### The minimum optical phonon frequency of crystals of four elements: a search for a target value

Among 16 crystals of four elements, which one has a minimum optical phonon frequency of 87.9 cm⁻¹, within 3.0 cm⁻¹? To answer this, we calculate the minimum optical phonon frequency with PET-MAD-S 1.6 in UPET 0.3.1, one candidate after another. Each candidate's bulk modulus is available from earlier calculations. These values appear in the table that follows.

\begin{tabular}{lr}
\hline
candidate & bulk modulus (GPa) \\
\hline
Al3Ga2AsP4 (Cm) & 76 \\
RbKAs2F12 (P-1) & 20 \\
Y2Sc5InN8 (P4/mmm) & 177 \\
AlCuSn2P4 (I-4) & 71 \\
La2AsClF2 (P4mm) & 75 \\
NbW2Si5Ge (I4mm) & 183 \\
HfSi4GeN8 (R3m) & 256 \\
ZrHfNbN3 (I4mm) & 225 \\
NaLiV2O4 (P-3m1) & 167 \\
AlGa5P2N4 (P3m1) & 139 \\
MgHfCu2Te4 (I-4) & 49 \\
InCuAg2Au (R3m) & 89 \\
BeAg2SnS4 (I-4) & 61 \\
Al2BAsP2 (P3m1) & 93 \\
VMoSi3Ge (Amm2) & 177 \\
LuYAgOs (F-43m) & 96 \\
\hline
\end{tabular}

Among crystals of four elements, a higher bulk modulus mostly goes with a higher minimum optical phonon frequency. We use this to guide the search.

First, Y2Sc5InN8 is calculated. Its minimum optical phonon frequency is 121.4 cm⁻¹.

This is too high. The next candidate should have a lower bulk modulus. We take LuYAgOs, with a bulk modulus of 96 GPa. It gives 93.0 cm⁻¹.

Drawing a straight line through the last two points, we expect the target at a bulk modulus of roughly 81 GPa. We take Al3Ga2AsP4 (76 GPa), the nearest remaining. The result is 92.4 cm⁻¹.

Too high. We move to a lower bulk modulus and select AlCuSn2P4, with 71 GPa. There the value is 88.7 cm⁻¹.

This is the crystal we were looking for.